This search looks for the strain along [001] under uniaxial stress that brings the uniaxial stress of AlRu (CsCl type) to 4.0 GPa. A deviation of up to 0.5 GPa is accepted. All runs use PBE in CP2K 2026.2. Only the settings -2.4, -1.2, +1.2 and +2.4 % were available for the runs.

We begin at -2.4 %. The result is -5.8 GPa.
The value obtained so far is too low. Since more stretching needs more tensile stress, the search moves to -1.2 %. This run gives -2.8 GPa.
A linear estimate from the last two points puts the target near +1.5 %. We run at +1.2 %, the closest setting available. The result is 2.6 GPa.
The direction was right, but the step was too small. A run at +2.4 % goes further and yields 5.0 GPa.
The settings +1.2 % and +2.4 % are neighbours, and their results bracket the target of 4.0 GPa. Both results miss the tolerance. The closest result, 5.0 GPa, comes from +2.4 %. Interpolating linearly between the two gives an estimate of about +1.9 %.

The following table repeats each run from the text above in sequence.

| strain (%) | uniaxial stress (GPa) |
|---|---|
| -2.4 | -5.8 |
| -1.2 | -2.8 |
| 1.2 | 2.6 |
| 2.4 | 5.0 |